At which biaxial strain in the (0001) plane does the electronic permittivity of LaGaO3 (R-3c) come to 5.079? We accept results within 0.006. The calculations use PBEsol in VASP 6.6.1. The runs are limited to 0, +1.2, +2.4 and +3.6 %.

The first result, at 0 %, is 5.052.
The search started at one end of the range, and the result was too low. That leaves only the settings on one side. I chose +2.4 % for the next run. The result was 5.125.
Fitting a straight line to the last two runs, we expect the target at about +0.9 %. We run at +1.2 %, as close as we can get. The result is 5.083.
This is within the tolerance of the target, so the search ends.